Selecting, from crystals that contain aluminium, a crystal of given net spin moment per atom

The question considered here is which of 12 crystals that contain aluminium reaches a net spin moment per atom of 0.47 μB to within 0.05 μB. Calculations in VASP with rSCAN address it, candidate by candidate. The crystal structures used in these calculations had previously been relaxed with PBEsol.

For each candidate, the density of states near the Fermi level has been determined in previous calculations, as summarised in the table below.

| candidate | structure | DOS within 0.2 eV of the Fermi level (states/eV per atom) |
|---|---|---|
| MnAl2RePb2 | P-4m2 | 0.29 |
| AlFe | P2_13 | 0.45 |
| Mn3Al5Ag2 | P4/mmm | 0.40 |
| AlCoCu4Ag2 | Pmm2 | 0.48 |
| Al2CoIr | P4/mmm | 0.20 |
| Mn6AlSnC2 | P4/mmm | 0.72 |
| Mn4AlGa3 | Pmmm | 0.43 |
| ScTiAl2O6 | P-3m1 | 0.16 |
| Cr2AlAs | P2_1 | 0.80 |
| AlCoPt2 | R3m | 0.53 |
| AlRuBi2O6 | R-3 | 0.40 |
| AlGaCoPd | P4mm | 0.31 |

Among crystals that contain aluminium, a higher density of states near the Fermi level has generally been found to accompany a larger net spin moment per atom in earlier results. The selection of candidates is guided accordingly. As the first candidate, AlRuBi2O6 is calculated, yielding a net spin moment per atom of 0.10 μB. Since the result falls short of the target, the next candidate is chosen with a higher density of states near the Fermi level. This is AlCoPt2, with a density of states near the Fermi level of 0.53 states/eV per atom, and its calculation yields 0.47 μB. As this value is within the tolerance of the target, the search is concluded, and this crystal is the one sought.